The question for Co2Ni2Si3Ge (Pm) is at which biaxial strain in the (001) plane its mean nearest-neighbour distance reaches 2.2994 Å, within 0.0010 Å. We are answering it with PBE calculations in GPAW 26.7.0. We can carry out the calculations at 0, +0.8, +1.6 and +2.4 %, and at no other settings.

The first run, at 0 %, gives 2.2964 Å. Our current value is too low, and stretching a crystal usually moves its atoms apart. That tells us which side to search, so the next setting was +1.6 %, giving 2.3072 Å. A straight line through the last two runs reaches the target at about +0.44 %. The nearest setting we can use is +0.8 %, which gives 2.3018 Å. This search finds no suitable setting. The results for 0 % and +0.8 %, which are neighbours, enclose 2.2994 Å without either falling inside the tolerance. +0.8 % gets closest, with 2.3018 Å, and a linear interpolation suggests about +0.44 % would be needed.

Here are all the runs so far, in the order they were made.

```
strain (%)  mean nearest-neighbour distance (Å)
0                                        2.2964
1.6                                      2.3072
0.8                                      2.3018
```